### Tuning the pressure of Ti (hcp) through the isotropic strain

We now ask at which isotropic strain the pressure of Ti (hcp) reaches -6.8 GPa, to within 0.8 GPa, and we answer this with calculations using r2SCAN in the unnamed plane-wave code. We should keep in mind that runs are possible only at -1.02, +2.37, +4.31 and +4.84 %.

The search opens with a run at +4.31 %, which gives -11.8 GPa. To correct a value that is too low, we use the fact that compressing the lattice raises the pressure. It points to +2.37 % as the next setting, for which we find -7.2 GPa. This meets the target of -6.8 GPa within the tolerance, which brings the search to an end.